Among 12 crystals that contain aluminium, we look for a formation energy of -0.50 eV/atom, within 0.08 eV/atom, and run PBE in the unnamed plane-wave code on one candidate at a time. Each candidate comes with a known mean atomic mass, listed below.

| candidate | mean atomic mass (u) |
|---|---|
| YAlInN3 (P-3m1) | 45.5 |
| TaAlO4 (P-4m2) | 45.3 |
| Al6As5P (P31m) | 47.3 |
| AlGaPN (R3m) | 35.4 |
| AlWB (Cmcm) | 73.9 |
| AlGaO3 (I4/mcm) | 28.9 |
| AlAs (wurtzite) | 51.0 |
| AlGaW2B2 (C2/m) | 81.0 |
| AlAg6As (Pmm2) | 93.6 |
| AlIn6 (C2/m) | 102.3 |
| Lu2YAlN4 (R3m) | 65.2 |
| AlIn3P4 (P-43m) | 61.9 |

Earlier work on crystals that contain aluminium shows the formation energy mostly rising together with the mean atomic mass, so candidates with a higher mean atomic mass are expected to have a higher formation energy. The first candidate is TaAlO4, and its formation energy comes out as -2.70 eV/atom. The result falls short of the target. We therefore pick AlIn6, whose mean atomic mass is higher at 102.3 u, and obtain 0.06 eV/atom. From a linear estimate, the target lies at a mean atomic mass of about 90.7 u. Among the candidates left, AlAg6As is closest with 93.6 u, giving 0.01 eV/atom. Too high. The next candidate, AlWB, has a lower mean atomic mass (73.9 u) and yields -0.30 eV/atom. A linear estimate from the last two results suggests a mean atomic mass of about 61.2 u. Among those left, AlIn3P4 is closest with 61.9 u. Its result is -0.33 eV/atom. The result exceeds the target. We therefore pick AlAs, whose mean atomic mass is lower at 51.0 u, and obtain -0.49 eV/atom. The search therefore ends with this crystal after six runs.